For VWN2 (Pmm2), we search for the pressure that gives a lattice parameter a of 2.731 Å, within 0.002 Å, using PET-MAD-S 1.6 as implemented in UPET. We compute this quantity only at 0, 2.5, 5 and 10 GPa.

At 0 GPa, the calculation yields 2.749 Å. With the current value too high, we turn to 5 GPa, because pressure usually shortens the lattice parameters. This run yields 2.737 Å. Moving further, to 10 GPa, gives 2.727 Å, as the previous step went the right way but stopped short of the target. The results for 5 GPa and 10 GPa enclose the target of 2.731 Å, but the available settings do not allow a closer approach. The nearest result comes from 10 GPa and equals 2.727 Å. Linear interpolation gives an estimate of about 8.0 GPa for the target.